**Setting the density of Ni4Si3Ge (R3) by biaxial strain in the (0001) plane**

Calculations with PET-OMat-S in UPET 0.3.1 are used to locate the biaxial strain in the (0001) plane at which the density of Ni4Si3Ge (R3) equals 6.730 g/cm³ to within 0.010 g/cm³. Runs are available only at -2.4, -1.2, 0, +1.2 and +2.4 %.

A first calculation at +1.2 % yields 6.791 g/cm³. The last result is too high. Given that stretching a crystal usually lowers its density, the search continues with +2.4 %. The result there is 6.734 g/cm³. The result matches the target of 6.730 g/cm³ within the tolerance, so the search stops after two runs.